### Tuning the band gap of LiGaO2 (R-3m) by share of Ga replaced by Al

We look for the share of Ga replaced by Al that brings the band gap of LiGaO2 (R-3m) to 4.198 eV, to within 0.100 eV, calculating with PBEsol in FLEUR. The settings available for the runs were 0, 33.3, 66.7 and 100 %, and no others.

The search begins at 66.7 %, with a result of 5.163 eV.

That is too high, and one run does not tell us which way to go, so a second run follows at 0 %. It gives 3.986 eV.

With the target between the results at 0 % and 66.7 %, 33.3 % is the natural next choice. It gives 4.464 eV.

Neither 0 % nor 33.3 % brings the result within the tolerance, although the target of 4.198 eV lies between the two, and no setting sits between them. The best we can do is 0 %, which gives 3.986 eV. Drawing a straight line between the two results, the target would be reached at about 15 %.